# Finding the share of Pb replaced by Ba that gives PbF2 (fluorite) the wanted bulk modulus

The task is to find the share of Pb replaced by Ba at which the bulk modulus of PbF2 (fluorite) reaches 61.55 GPa, within 0.80 GPa. We answer this with PBEsol calculations in Quantum ESPRESSO. Runs can only be done at the following settings: 0, 25, 50, 75 and 100 %.

Starting at 75 %, we obtain 65.00 GPa. The value is above the target, but from a single run we cannot tell the direction. A second run at 50 % gives 68.66 GPa.

A straight line through the last two runs reaches the target at about 99 %. The nearest setting available is 100 %, which gives 61.58 GPa. This is within the tolerance of the target, so the search stops here.